# Finding the biaxial strain in the plane normal to [001] that gives Ge (diamond) a chosen shortest interatomic distance

The biaxial strain in the plane normal to [001] is adjusted until the shortest interatomic distance of Ge (diamond) lies within 0.001 Å of 2.506 Å. Each run uses PBE as implemented in the unnamed plane-wave code. The available runs cover the settings 0, +1.04, +1.53, +2.44 and +2.58 %. No other setting can be run.

A first calculation is made at 0 %. It yields 2.495 Å.

It is known that stretching a crystal usually moves its atoms apart. With the current value too low, this fixes the side on which the next setting lies. The run at +1.53 % gave 2.512 Å.

Following a straight line through the two latest results, the target should lie near +0.99 %. The run is made at +1.04 % and yields 2.506 Å.

The result meets the target of 2.506 Å within the tolerance. No further run is needed, and the search ends after three runs.